# Adjusting share of Te replaced by Se to reach a specified longitudinal speed of sound in SnTe (rock salt)

For SnTe (rock salt), the share of Te replaced by Se is varied until the longitudinal speed of sound comes to 3.58 km/s, within 0.03 km/s. The calculations use PET-MAD-S 1.6 in UPET 0.3.1. No settings other than 0, 25, 50, 75 and 100 % can be run.

Run 1, at 0 %: 3.21 km/s.

Too low at the extreme setting, so the next run moves inward. At 50 % the result is 3.45 km/s.

From the last two runs, a linear estimate gives roughly 77 %. The closest setting that can be used is 75 %. It yields 3.58 km/s.

This is within the tolerance, and the search ends after three runs.